The pressure required for a set band gap in WSe2 (P6_3/mmc)

Which pressure gives WSe2 (P6_3/mmc) a band gap of 0.706 eV, to within 0.010 eV? Calculations with PBE+D3(BJ) in VASP are used to find out. Consider only 0, 1.5, 3 and 6 GPa, since runs at any other setting are not possible here.

Start with 1.5 GPa. The result is 0.773 eV.

Too high. To learn which way to move, a second run follows at 0 GPa, giving 0.863 eV.

A straight line through the last two runs reaches the target at about 2.6 GPa. The nearest available setting is 3 GPa, which gives 0.701 eV.

Since this agrees with the target 0.706 eV within the tolerance, the search stops here.